For CuAg2Sn (P3m1), the pressure is sought at which the mean nearest-neighbour distance equals 2.6794 Å, with a tolerance of 0.0020 Å. The values are obtained from calculations with PBEsol in VASP. The set of permitted settings comprises 0, 2, 4, 6 and 8 GPa and nothing beyond these.

A first calculation is carried out at 2 GPa and returns 2.7124 Å. The result so far is too high. The relation that pressure usually brings the atoms closer together determines the side on which the search continues, and the calculation at 6 GPa yields 2.6888 Å. A straight line fitted to the last two values meets the target at approximately 7.6 GPa. The run at 8 GPa, the setting closest to this estimate, returns 2.6785 Å. With this result the target of 2.6794 Å is met within the tolerance, and the search is complete.